# Screening sheets that contain cadmium for a target energy above the bulk

Among 9 sheets that contain cadmium, one with an energy above the bulk of 0.216 J/m², within 0.008 J/m², was sought. Candidates were calculated one after another with SevenNet-0+D3(BJ), using SevenNet. Earlier calculations had given the mean nearest-neighbour distance for each candidate, listed in the table below.

\begin{tabular}{lrr}
\hline
candidate & form & mean nearest-neighbour distance (Å) \\
\hline
In2Cd2O5 & single layer & 2.25 \\
CdCl2 & 2 layers & 2.66 \\
CdI2 & 2 layers & 3.00 \\
ZnCdP2S6 & 2 layers & 2.15 \\
CdPSe3 & 2 layers & 2.33 \\
ZnCdBr4 & 2 layers & 2.67 \\
CdI2O6 & 2 layers & 1.91 \\
Cd2PCl & 2 layers & 2.54 \\
CdGeBr6 & 2 layers & 2.55 \\
\hline
\end{tabular}

Earlier results for sheets that contain cadmium showed that those with a larger mean nearest-neighbour distance mostly had a lower energy above the bulk, and this guided the choice of candidates.

The search began with CdI2O6, which gave 0.863 J/m².

A candidate with a larger mean nearest-neighbour distance was needed because the result was too high. CdI2, with 3.00 Å, gave 0.220 J/m².

CdI2 met the target with 0.220 J/m², after two runs.